The aim is to find the pressure at which Co5Si3Ge2 (P4/mmm) has a density of 8.09 g/cm³ to within 0.01 g/cm³. Each run is a PBEsol calculation in the unnamed plane-wave code. The accessible settings are limited to 0, 2, 4, 6 and 8 GPa.

A first calculation at 4 GPa returns 8.03 g/cm³. The search moves to 6 GPa, because the value is too low and pressure raises the density. The result there is 8.10 g/cm³. The tolerance is met, and the search concludes. Exactly 8.09 g/cm³ would lie at about 5.71 GPa, interpolated between the runs.